Target density for Ti3SiB2 (P6_3/mmc): scan of biaxial strain in the (0001) plane

At which biaxial strain in the (0001) plane does the density of Ti3SiB2 (P6_3/mmc) reach 4.024 g/cm³ within 0.007 g/cm³? Determined by calculations with PBE in GPAW. The available settings are limited to -1.6, -0.8, 0, +0.8 and +1.6 %.

At 0 % the value is 4.063 g/cm³. Current value: too high. Because stretching a crystal usually lowers its density, the search moves to +1.6 % and obtains 3.995 g/cm³. By a straight line through the last two runs, the target lies at about +0.92 %. Run at +0.8 %, the nearest available: 4.028 g/cm³. The search is complete after three runs, as this result lies within tolerance.